The aim is to find the biaxial strain in the (010) plane at which ZnBeTeSe (Pmm2) has a volume per atom of 22.63 Å³, within 0.05 Å³. The runs were made with r2SCAN in the unnamed code. Only the settings -3, -2, -1 and 0 % are available for runs.

Starting at -2 %, the calculation gives 22.03 Å³. Here the value is too low, and stretching a crystal usually gives it more volume. This points to 0 % as the next setting, which yields 22.64 Å³. This is close enough to the target to fall within the tolerance, and the search finishes with two runs. An interpolation between the runs places the exact value of 22.63 Å³ at about -0.03 %.